The aim was to find, among 10 crystals with the zinc-blende structure, a crystal whose maximum zone-centre phonon frequency without LO shift is 200.50 cm⁻¹ to within 20.00 cm⁻¹. Each candidate was calculated separately using SCAN in VASP. Listed here is the volume per atom of each candidate, as obtained in earlier calculations.

```json
[
  {"candidate": "BeO", "volume per atom (Å³)": 6.8},
  {"candidate": "GaP", "volume per atom (Å³)": 20.3},
  {"candidate": "InAs", "volume per atom (Å³)": 28.2},
  {"candidate": "HfC", "volume per atom (Å³)": 15.6},
  {"candidate": "InSb", "volume per atom (Å³)": 34.8},
  {"candidate": "BP", "volume per atom (Å³)": 11.6},
  {"candidate": "InP", "volume per atom (Å³)": 25.5},
  {"candidate": "SiC", "volume per atom (Å³)": 10.3},
  {"candidate": "AlP", "volume per atom (Å³)": 20.4},
  {"candidate": "CdO", "volume per atom (Å³)": 16.4}
]
```

Earlier results for crystals with the zinc-blende structure show that those with a larger volume per atom mostly have a lower maximum zone-centre phonon frequency without LO shift, and this is used to guide the choice of candidates.

The calculation for AlP, the first candidate, gives 440.03 cm⁻¹.

The value is too high. Moving to a larger volume per atom, the next candidate was InAs, with 28.2 Å³, and it gave 207.52 cm⁻¹.

That matches the target of 200.50 cm⁻¹, so this crystal is the one looked for.